The question here is which biaxial strain in the (10-10) plane gives LuOs3B2 (P6/mmm) a volume per atom of 13.29 Å³, within 0.02 Å³. It is answered by a series of PBE calculations in CP2K. Calculations are available only at the settings -1.6, -0.8, 0, +0.8 and +1.6 %.

At 0 %, the first calculation yields 13.22 Å³. At this stage the value was too low. It is known that stretching a crystal usually gives it more volume. The search therefore turned to +1.6 %, and the result was 13.45 Å³. A linear estimate from the last two results places the target near +0.49 %. The closest setting that can be used is +0.8 %, and it yields 13.33 Å³. Although the target of 13.29 Å³ lies between the results for 0 % and +0.8 %, which are adjacent settings, neither result is within the tolerance. Of the two, +0.8 % comes closest, giving 13.33 Å³. Interpolating linearly between them, the target would be reached at about +0.51 %.